Using r2SCAN+D4 in the unnamed code, we look for the biaxial strain in the (10-10) plane at which Zn3CdS4 (P3m1) reaches a minimum direct gap of 2.066 eV, allowing a deviation of 0.010 eV. The calculations can only be run at the following settings: -0.75, 0, +0.75 and +1.5 %.

The first run, at 0 %, gives 2.145 eV. Too high, then. To learn which way to go, a second run is made at -0.75 %, and it gives 2.167 eV. The direction was wrong, and we switch to +1.5 %, on the other side. There the value is 1.974 eV. Drawing a straight line through the last two results, we expect the target near +0.43 %. We run the closest available setting, +0.75 %, and obtain 2.060 eV. This result is close enough to the target of 2.066 eV, and the search stops after four runs.